Looking through point defects in crystals that contain aluminium for the right substitution energy

We have 11 point defects in crystals that contain aluminium and want one whose substitution energy is 1.031 eV, give or take 0.200 eV. The substitution energy is calculated with VASP at the rev-vdW-DF2 level, one crystal at a time. From earlier calculations we already know the distance to the site's neighbours of each candidate:

| candidate | crystal structure | defect | mean distance to neighbours (Å) |
|---|---|---|---|
| Mg2Al2Se5 | P-3m1 | Zn-doped, cell of 36 atoms | 2.47 |
| Al8Se7S | Pm | I-doped, cell of 32 atoms | 2.85 |
| ScAlSe3 | P3m1 | Sn-doped, cell of 35 atoms | 2.73 |
| AlGe2SbTe5 | P3m1 | P-doped, cell of 36 atoms | 2.72 |
| AlAgSb2Te5 | P3m1 | Sn-doped, cell of 36 atoms | 3.06 |
| AlBN2 | Cm | S-doped, cell of 32 atoms | 1.87 |
| CrAlCl2O2 | Pmm2 | Co-doped, cell of 24 atoms | 2.07 |
| AlClO | Pmmn | N-doped, cell of 24 atoms | 1.96 |
| AlSe | P-6m2 | P-doped, cell of 32 atoms | 2.33 |
| AlB3N4 | Pm | Ge-doped, cell of 32 atoms | 2.01 |
| Al4TeSe2S | P3m1 | Bi-doped, cell of 32 atoms | 2.69 |

A helpful pattern from earlier results on point defects in crystals that contain aluminium is that a larger distance to the site's neighbours usually comes with a lower substitution energy. We follow it when choosing. The search starts with Co-doped CrAlCl2O2, for which we obtain 2.381 eV. We are above the target, so we go to P-doped AlSe, whose distance to the site's neighbours is larger at 2.33 Å. This gives 1.516 eV. A linear estimate from the last two results suggests a distance to the site's neighbours of about 2.48 Å. Among those left, Zn-doped Mg2Al2Se5 is nearest at 2.47 Å. Its result is 1.128 eV. That falls within the tolerance, so the search among the crystals is complete.